For AlGa2N3 (P3m1), we look for the strain along [11-20] under uniaxial stress that gives a density of 5.269 g/cm³, accepting a deviation of 0.004 g/cm³. The runs are done with VASP at the PBEsol level. No settings other than -3, -2, -1 and 0 % can be used for a run.

The first run, at 0 %, gives 5.215 g/cm³. Known from physics: stretching a crystal usually lowers its density. With the current value too low, the search moves to −2 % and obtains 5.270 g/cm³. With this, the target of 5.269 g/cm³ is met within the tolerance, and the search stops.